The question to be answered is which of 12 crystals of space group P2 has a formation energy of -0.47 eV/atom, within 0.10 eV/atom. The formation energy is calculated for one candidate at a time with r2SCAN in VASP.

For each candidate, the mean nearest-neighbour distance has been calculated previously. These values are collected in the table.

```
candidate,mean nearest-neighbour distance (Å)
In7Cu2Ag2Au,2.800
Mg3ZnBe2Cd2S8,2.299
ZrHfCoNi3Si4,2.369
TaAl2BiO8,1.906
AgAu2PdSn16,2.854
Lu2TaNbO8,1.967
YScTa2O8,1.968
Ti3WSi5Ge3,2.549
SiGe2Sn3O12,1.760
AlGa5SbAs5,2.473
GeSnO4,1.795
Si2GeSn3O12,1.725
```

Earlier results for crystals of space group P2 show a tendency for a larger mean nearest-neighbour distance to go with a higher formation energy, and this tendency guides the search. A first calculation is made for GeSnO4, giving -1.60 eV/atom. Since the result falls short of the target, the next candidate should have a larger mean nearest-neighbour distance. Mg3ZnBe2Cd2S8 is chosen (2.299 Å), and -1.20 eV/atom is obtained. This is too low, so a crystal with a larger mean nearest-neighbour distance is taken next: Ti3WSi5Ge3, whose mean nearest-neighbour distance is 2.549 Å. It gives -0.35 eV/atom. The linear estimate from the last two results is a mean nearest-neighbour distance of about 2.514 Å. Since AlGa5SbAs5, at 2.473 Å, is the closest candidate remaining, it is calculated next, giving -0.43 eV/atom. The search is concluded here, as this crystal gives the required value.